### Setting the pressure of Cu (Pm-3m) by volume per atom

At which volume per atom does the pressure of Cu (Pm-3m) reach 0.4 GPa, within 1.0 GPa? Calculations with RPBE in the unnamed code are used to find out. The available settings are limited to 12.769, 14.511, 15.091 and 16.252 Å³.

The search opens with a run at 12.769 Å³. The result is 15.6 GPa. The current value is too high. It is known that a smaller volume means a higher pressure, so 14.511 Å³ is the sensible next setting. It gives 0.0 GPa. This is close enough to 0.4 GPa, and the search ends.